### Which of the crystals of space group Cm has the wanted band gap?

The question is which of 16 crystals of space group Cm has a band gap of 3.22 eV, within 0.08 eV. It is answered by calculating the band gap of the candidates one by one, with PBE in Quantum ESPRESSO 7.5. The formation energy of each candidate is known from earlier calculations and is listed in the following table.

```
candidate    formation energy (eV/atom)
Ge2BiSbTe5                       −0.089
LiSbSe2                          −0.623
AlGa5N6                          −0.611
BiSb3Te4Se2                      −0.193
Al2Ga2SiO8                       −2.424
Co2CuRu                           0.212
Ga3In3Sb5P                       −0.152
BaCaBi2Sb2                       −0.522
Zn6CdHgSe8                       −0.607
MgZn2CdO4                        −1.585
ScGaInN3                         −0.651
HfGeSn2N4                        −0.314
Al2GaInP4                        −0.471
Cd6SnTe6Se                       −0.317
AlIn5N6                          −0.112
Zn2SiSnO6                        −1.672
```

The choice of candidates can be guided by earlier results for crystals of space group Cm. In those, the band gap was mostly smaller when the formation energy was higher.

To begin with, the band gap of LiSbSe2 is calculated. It is 0.21 eV. The result lies below the target. For this reason Zn2SiSnO6 is taken next, as its formation energy is lower (−1.672 eV/atom). A value of 1.92 eV is obtained. A lower formation energy should bring the value up, so Al2Ga2SiO8 is chosen, with −2.424 eV/atom. Its result is 3.20 eV. With this crystal the target is reached, so no further candidates need to be calculated.